Which of the crystals that contain titanium has the wanted formation energy

This search looks among 8 crystals that contain titanium for one with a formation energy of −2.42 eV/atom, within 0.09 eV/atom. Candidates are calculated one by one with PBEsol in GPAW.

For each candidate, earlier calculations provide the mean nearest-neighbour distance. These values are given in the table.

| candidate | mean nearest-neighbour distance (Å) |
|---|---|
| Sr2TiBiO6 (Fm-3m) | 2.1570 |
| TiFeRuBiO6 (R3) | 2.0072 |
| TiWO4 (P2_1/c) | 1.9697 |
| TiNbAl3IrRu4 (Amm2) | 2.5598 |
| NaLaTiO4 (I4mm) | 2.0584 |
| ZrTi3O8 (P-42m) | 1.9069 |
| TiVB2 (C2/m) | 2.0218 |
| ZrTiGe2 (Pmma) | 2.6946 |

Among crystals that contain titanium, a larger mean nearest-neighbour distance mostly goes with a higher formation energy. This follows from earlier results and guides the search.

1. The search begins with TiNbAl3IrRu4. Its formation energy is −0.68 eV/atom.
2. Too high. A crystal with a smaller mean nearest-neighbour distance is next. NaLaTiO4 has 2.0584 Å and gives −3.00 eV/atom.
3. A linear estimate from the last two results gives a mean nearest-neighbour distance of about 2.1837 Å. The closest remaining candidate is Sr2TiBiO6, at 2.1570 Å. It gives −2.44 eV/atom.

This is the crystal we were looking for. No more candidates are needed.